Finding the share of Ti replaced by W that gives Ti3Se5S (single layer) a target formation energy

We want to find the share of Ti replaced by W at which Ti3Se5S (single layer) has a formation energy of -0.6262 eV/atom, to within 0.0200 eV/atom, using PET-OMAD-S in UPET. The settings open to us are 0, 33.3, 66.7 and 100 %, and no runs are possible in between.

The search begins at 66.7 %, where the value is -0.7631 eV/atom. Because the result is too low and the trend is not yet known, a second calculation follows at 0 %, with -1.0336 eV/atom. That was the wrong direction. Going back to the other side, at 100 %, gives -0.6343 eV/atom. This lies within the tolerance of the target, so the search ends here, after three runs.